# Which of the crystals that contain phosphorus reaches a chosen maximum zone-centre phonon frequency without LO shift

We look among 9 crystals that contain phosphorus for one whose maximum zone-centre phonon frequency without LO shift equals 343.0 cm⁻¹ to within 4.0 cm⁻¹. Each candidate in turn receives a SevenNet-0 calculation in SevenNet 0.13.0.

The starting point is the volume per atom of each candidate, which earlier calculations supply as follows.

| candidate | structure | volume per atom (Å³) |
|---|---|---|
| TaNbP2 | P-3m1 | 16.118 |
| TaNbAsP | Cm | 17.011 |
| Zn2PCl | P-4m2 | 24.856 |
| InP | zinc blende | 26.426 |
| Ca2SbPS6 | Fm-3m | 22.899 |
| Ga7Sb2P5 | R3m | 22.917 |
| Ga5As4P | Imm2 | 23.108 |
| Sr2InPO6 | Fm-3m | 11.856 |
| Ga5Sb2AsP2 | Cm | 24.478 |

The choice of the next candidate follows a trend seen in earlier results for crystals that contain phosphorus: a larger volume per atom mostly comes with a lower maximum zone-centre phonon frequency without LO shift.

A first calculation, for TaNbAsP, returns 328.0 cm⁻¹.

We are below the target and move to TaNbP2, whose volume per atom of 16.118 Å³ is smaller. This gives 347.0 cm⁻¹.

With this crystal the search reaches its goal. It takes two runs in all.